Finding the biaxial strain in the (010) plane that gives ZrPtSi2 (Pmn2_1) a chosen volume per atom

Which biaxial strain in the (010) plane gives ZrPtSi2 (Pmn2_1) a volume per atom of 15.6 Å³? The tolerance is 0.1 Å³. Runs with PBE in VASP 6.6.1 settle this. Only the settings -2.4, -1.2, 0, +1.2 and +2.4 % are available for runs.

At +1.2 % the result is 16.1 Å³. It is known that stretching a crystal usually gives it more volume. The value reached so far is too high. The next run therefore uses 0 %. Its result is 15.9 Å³. The value moved toward the target without reaching it. The next setting is -2.4 %. It yields 15.6 Å³. This is close enough to the target. No further runs are needed.